Tuning the density of BaSrZr2O6 (P4/mmm) by biaxial strain in the (001) plane

I wanted to find the biaxial strain in the (001) plane at which BaSrZr2O6 (P4/mmm) had a density of 6.22 g/cm³, to within 0.02 g/cm³, and ran LDA calculations in VASP to find it. Only the settings -4.5, -3, -1.5 and 0 % were available for runs, so I could not check anything in between.

The first run, at -1.5 %, gave 6.08 g/cm³. The result so far was too low, and stretching a crystal usually lowers its density. That pointed to -3 % as the next setting, which gave 6.23 g/cm³. With 6.23 g/cm³ at -3 %, the target of 6.22 g/cm³ was met, after two runs.